Data on Ga3InTe2Se2 (P3m1): volume per atom versus biaxial strain in the (0001) plane

The aim here is to find the biaxial strain in the (0001) plane at which the volume per atom of Ga3InTe2Se2 (P3m1) reaches 28.130 Å³ within 0.050 Å³, using PBE+D3(BJ) calculations in VASP. Runs are available at -2.4, -1.6, -0.8 and 0 % and at no other settings, which means the setting in question can only be one of these.

The search begins at −2.4 %, where the result is 27.489 Å³.

It is known that stretching a crystal usually gives it more volume. With the current value too low, this pointed the search toward −1.6 %, and the run there gave 27.827 Å³.

From a straight line through the last two runs, the target should be reached at about −0.88 %. The next run is therefore made at −0.8 %, the nearest setting available, and gives 28.161 Å³.

The result is within the tolerance of the target, which concludes the search.